This brief looks among 11 films that contain copper for one with an electron affinity of 2.6 eV, with a tolerance of 0.1 eV. Runs use PBE in GPAW 26.7.0, one candidate at a time. For each candidate, the band gap is already known from earlier calculations:

```
candidate        crystal structure    film  band gap (eV)
LiCuH2(110)                  I-42d   7.5 Å           1.61
CuSi2P3(11-20)                P3m1   3.7 Å           0.86
Cu2ICl(010)                 Pmc2_1  21.0 Å           0.82
InCuSeS(11-20)                 R3m   8.0 Å           0.37
GaCuSe2(110)                 I-42d  10.1 Å           0.91
AlCuO2(11-20)             P6_3/mmc   4.3 Å           1.31
AlIn2Cu3O6(100)               C2/m  21.4 Å           0.16
Cu2HgI4(101)                 I-42m   5.6 Å           1.28
Sr2CuO3(010)                  Immm   8.0 Å           0.59
GaCuTe2(110)                 I-42d   8.6 Å           0.92
MgTiCu2O4(010)                C2/m   7.6 Å           0.54
```

Among films that contain copper, a larger band gap has mostly gone with a smaller electron affinity in earlier results. This guides which candidate I try next. Starting with Cu2ICl(010), I obtain 3.9 eV. That is too high, so I turn to a crystal with a larger band gap: LiCuH2(110), at 1.61 eV. It gives 2.6 eV. The result is close enough to 2.6 eV. I take this crystal as the answer.